## Selection among crystals of space group Pmma by minimum direct gap

To identify which of 14 crystals of space group Pmma has a minimum direct gap of 2.672 eV within 0.100 eV, we compute the minimum direct gap of individual candidates sequentially with r2SCAN in VASP 6.6.1.

The mean nearest-neighbour distance of each candidate, known from earlier calculations, is listed below.

| candidate | mean nearest-neighbour distance (Å) |
|---|---|
| LuHfNO2 | 2.0715 |
| HfSnO4 | 1.9710 |
| HfSiO4 | 1.7144 |
| LaZrNO2 | 2.1572 |
| HfTiO4 | 1.9830 |
| Ca2SO | 2.5639 |
| Si5Ge | 2.3595 |
| ZrTiO4 | 1.9875 |
| Sr2SO | 2.7240 |
| YHfNO2 | 2.0864 |
| TiSiO4 | 1.6753 |
| AlHgNO | 1.8617 |
| LaTiNO2 | 2.0822 |
| NaLaZr2O6 | 2.1585 |

Among crystals of space group Pmma, previous calculations indicate that a larger mean nearest-neighbour distance generally accompanies a smaller minimum direct gap, and the selection is made accordingly.

The search starts with Sr2SO, which gives 1.768 eV. This result is too low, so a crystal with a smaller mean nearest-neighbour distance is chosen next: Ca2SO, with a mean nearest-neighbour distance of 2.5639 Å. It gives 1.439 eV. Contrary to the rule of thumb, Ca2SO moved the result away from the target. Evidently the mean nearest-neighbour distance does not account for everything, and the search goes on. With the result too low, Si5Ge is selected for its smaller mean nearest-neighbour distance (2.3595 Å). Its calculated value is 0.890 eV. For Si5Ge, the value departed from the target against expectation, so the mean nearest-neighbour distance alone does not determine the outcome. The search proceeds nonetheless. With the result too low, HfSnO4 is selected for its smaller mean nearest-neighbour distance (1.9710 Å). Its calculated value is 3.692 eV. The linear estimate based on the preceding two results gives a mean nearest-neighbour distance of roughly 2.1124 Å. We therefore calculate YHfNO2 (2.0864 Å), the closest remaining candidate, and obtain 1.474 eV. A linear estimate from the two most recent results suggests a mean nearest-neighbour distance of approximately 2.0241 Å. The nearest remaining candidate is ZrTiO4, with 1.9875 Å, which yields 2.643 eV. This identifies the crystal sought, and no further candidates need to be examined.